### Selecting from crystals that contain iron by net spin moment per atom

Sought is the one among 12 crystals that contain iron whose net spin moment per atom equals 0.97 μB within 0.05 μB. Each candidate is calculated in turn with PBEsol using FLEUR MaX-R8.1.

Earlier calculations give the following values of density of states near the Fermi level for the candidates.

| candidate | structure | DOS within 0.2 eV of the Fermi level (states/eV per atom) |
|---|---|---|
| FePdB2 | Amm2 | 0.4 |
| TiFe3O6 | R3 | 0.5 |
| Fe3Sn | Fm-3m | 0.8 |
| MnFeNi5Pt | Pmmm | 0.7 |
| FeRu | CsCl type | 1.3 |
| Mn3Fe5 | Im-3m | 1.2 |
| Fe3Pd | Cu3Au type | 1.1 |
| SrFeSiO2 | P4/mmm | 0.5 |
| MnFeNi3Pd3 | P-4m2 | 0.7 |
| ZnFe2Ni | P4/mmm | 0.7 |
| MnFeCoNi5 | Pmmm | 0.8 |
| Fe2SiGe | P2_1 | 1.0 |

Earlier results for crystals that contain iron show that those with a higher density of states near the Fermi level mostly also have a larger net spin moment per atom. This guides the choice of candidates.

1. For Fe3Pd, the first candidate, the result is 2.08 μB.
2. Too high. Moving to a lower density of states near the Fermi level, the next choice is TiFe3O6 (0.5 states/eV per atom), which yields 1.00 μB.

The target of 0.97 μB is met within the tolerance by this crystal, and no further candidates are needed.